For LuYO3 (R32), the share of O replaced by S was sought at which the volume per atom equalled 18.103 Å³ to within 0.800 Å³. All runs used PBE in VASP. Runs were restricted to 0, 16.7, 50, 83.3 and 100 %.

The starting point was 83.3 %. The result was 22.624 Å³.

Too high. A further run at 50 % was made to establish the direction and returned 20.270 Å³.

A linear estimate from the last two results put the target at about 19 %. The run was made at 16.7 %, the closest setting, and gave 16.146 Å³.

Although 18.103 Å³ fell between the results for 16.7 % and 50 %, neither was within the tolerance, and these two settings were adjacent. The closest run was 16.7 %, which gave 16.146 Å³. By linear interpolation, the target corresponded to about 33 %.